The aim is to find the biaxial strain in the (0001) plane at which CaPbF4 (R-3m) attains a mean nearest-neighbour distance of 2.3884 Å (tolerance 0.0005 Å). Calculations with PBEsol in VASP are used to answer this. Results can be obtained at -2, -1, 0, +1 and +2 %. Intermediate or additional settings are not available.

At 0 %, the initial calculation yields 2.3867 Å. At this stage the result is too low. It is known that stretching a crystal usually moves its atoms apart. The search therefore moves to +1 %, where the value is 2.3894 Å. Although the target of 2.3884 Å lies between the results for the neighbouring settings 0 % and +1 %, neither is within the tolerance. The closest result belongs to +1 %, namely 2.3894 Å. By linear interpolation, the target would be reached at approximately +0.6 %.